Adjustment of pressure to reach a prescribed lattice parameter a for HgI (I4/mmm)

The pressure at which the lattice parameter a of HgI (I4/mmm) reaches 4.7485 Å within 0.0200 Å is sought. It is determined by r2SCAN+D3(BJ) calculations with GPAW 26.7.0. Results can be obtained at 0, 1, 2 and 3 GPa and at no intermediate or additional settings.

The calculation at 0 GPa yields 4.9117 Å.

It is known that pressure usually shortens the lattice parameters. With the current value too high, 1 GPa was therefore chosen next, and 4.7921 Å was obtained.

The last step went the right way but not far enough, so 2 GPa is tried next. It gives 4.7069 Å.

The search ends without a match. The results for 1 GPa and 2 GPa, which are adjacent settings, bracket 4.7485 Å, yet both fall outside the tolerance. 2 GPa comes closest, at 4.7069 Å. Linear interpolation places the target at roughly 1.5 GPa.